# Adjusting the pressure to reach a wanted band gap in SrSnO3 (cubic perovskite)

Problem: at which pressure does the band gap of SrSnO3 (cubic perovskite) reach 1.53 eV, within 0.05 eV? We answer this with calculations using WC in Elk. The crystal structures were relaxed beforehand with r2SCAN. The calculations are limited to the settings 0, 4, 8 and 16 GPa.

At 0 GPa, the calculation gives 1.26 eV.

A first result below the target at the outermost setting leaves only one direction open. The search therefore turns to 4 GPa and finds 1.56 eV.

The result agrees with the target 1.53 eV within the tolerance. We stop after two runs.